The pressure is sought at which the lattice parameter c of ZnCO3 (R-3c) comes to 14.7273 Å, to within 0.0600 Å. Runs use PBE with GPAW. The answer is limited to the computed settings, which are 0, 2.5, 5 and 10 GPa.

A first calculation at 10 GPa yields 14.6013 Å.

The last result is too low. As pressure usually shortens the lattice parameters, the next candidate is 5 GPa, whose run gives 14.9018 Å. No available setting meets the target. The neighbouring settings 5 GPa and 10 GPa bracket 14.7273 Å, yet both results fall outside the tolerance. Setting 10 GPa comes closest with 14.6013 Å, and linear interpolation places the target near 7.9 GPa.